### Picking a candidate from films with (001) faces by ionisation energy

This memo tracks a search through 15 films with (001) faces for an ionisation energy of 5.12 eV, within 0.20 eV. Each candidate is run separately with PBEsol in VASP 6.6.1.

Here is the mean nearest-neighbour distance of each candidate, taken from earlier calculations:

```
candidate        crystal structure                     film  mean nearest-neighbour distance (Å)
CsReO4(001)               I4_1/amd                   14.7 Å                                 1.96
TeO2(001)                 P4_32_12                    7.4 Å                                 1.90
BaGeO3(001)             P2_12_12_1                   19.3 Å                                 1.92
Li9BiSb2(001)                 Immm                   13.9 Å                                 2.75
MgInBr3(001)                  Pnma                    7.6 Å                                 2.71
CsCl(001)                rock salt                   13.8 Å                                 3.41
GeSnO4(001)                 P2_1/c                    7.6 Å                                 1.87
Ba2PbO4(001)                I4/mmm                    6.6 Å                                 2.35
ZnSnO3(001)                   C2/m                   15.1 Å                                 1.97
MgTi2O5(001)                  Cmcm                   15.0 Å                                 1.86
Na3SbS4(001)                 I-43m                   17.8 Å                                 2.56
YInN2(001)                I4_1/amd                   11.6 Å                                 2.29
Cs2AgAuCl4(001)                  –  11 Å, Au at the surface                                 2.72
KF(001)                  rock salt                   21.2 Å                                 2.64
NaClO4(001)                   Cmcm                    7.1 Å                                 1.60
```

Among films with (001) faces, those with a larger mean nearest-neighbour distance mostly have a lower ionisation energy, judging by earlier results. That shapes which candidate we try.

Starting with KF(001), we get an ionisation energy of 6.05 eV. Above target, so on to Li9BiSb2(001), where the mean nearest-neighbour distance is larger (2.75 Å). It gives 3.71 eV. A straight line through the last two results puts the target at a mean nearest-neighbour distance of about 2.68 Å. Of the crystals left, MgInBr3(001) comes nearest, at 2.71 Å, and it gives 6.05 eV. Too high. Next is Cs2AgAuCl4(001), whose mean nearest-neighbour distance is larger at 2.72 Å, and it gives 5.23 eV. This is the crystal we were looking for, so the search stops after four runs.